Finding the pressure that gives Hf2Nb3N5 (R-3m) the wanted density

For Hf2Nb3N5 (R-3m), which pressure gives a density of 11.10 g/cm³ within 0.03 g/cm³? Calculations with PBEsol in the unnamed code answer this. Results can be obtained only for 0, 5, 10 and 20 GPa.

We begin at 0 GPa and get 10.79 g/cm³. The last result was too low. The next step follows because pressure raises the density. It is 5 GPa, which gives 10.96 g/cm³.

By a straight line through the last two results, the target lies at about 9.1 GPa. Closest setting: 10 GPa. It gives 11.12 g/cm³. 11.12 g/cm³ at 10 GPa is close enough to 11.10 g/cm³. The search ends after three runs.

Run log, in chronological order:

| pressure (GPa) | density (g/cm³) |
|---|---|
| 0 | 10.79 |
| 5 | 10.96 |
| 10 | 11.12 |